# Mean nearest-neighbour distance of HfTiO4 (Pc) as a function of biaxial strain in the (001) plane

For HfTiO4 (Pc), the biaxial strain in the (001) plane is sought that gives a mean nearest-neighbour distance of 1.935 Å, with a tolerance of 0.001 Å. All runs use PET-OMat-S in UPET 0.3.1. The protocol allows calculations at -1, -0.5, 0, +0.5 and +1 % and at no intermediate or further settings.

Run 1, at 0 %, gives 1.926 Å. At this stage the result is too low, and stretching a crystal usually moves its atoms apart. Setting +0.5 % is therefore run next. It gives 1.930 Å. Drawing a straight line through the two latest results puts the target near +1.13 %, so the next run is at +1 %. It gives 1.935 Å. This meets the target of 1.935 Å within the tolerance, and the search stops here.